Locating a crystal of required minimum direct gap among crystals of space group C2/m

Which of 8 crystals of space group C2/m has a minimum direct gap of 2.592 eV, within 0.090 eV? The minimum direct gap is calculated with LDA in VASP 6.6.1, one candidate at a time. The structures were not relaxed with the method used here but were obtained earlier with rVV10.

The mean atomic mass of each candidate is already known and listed below.

| candidate | mean atomic mass (u) |
|---|---|
| GeP | 52 |
| WMoTe4 | 132 |
| W2TeSe3 | 122 |
| AlBN2 | 16 |
| SiP | 30 |
| AlB2N3 | 15 |
| AlB3N4 | 14 |
| ZrPtS4 | 69 |

For crystals of space group C2/m, earlier results suggest that a higher mean atomic mass usually comes with a smaller minimum direct gap, so the choice follows that trend.

The calculation for ZrPtS4, the first candidate, gives a minimum direct gap of 0.580 eV. The value is too low. Moving to a lower mean atomic mass, we calculate AlB3N4, whose mean atomic mass is 14 u, and obtain 2.611 eV. This crystal is the one sought, and the search ends.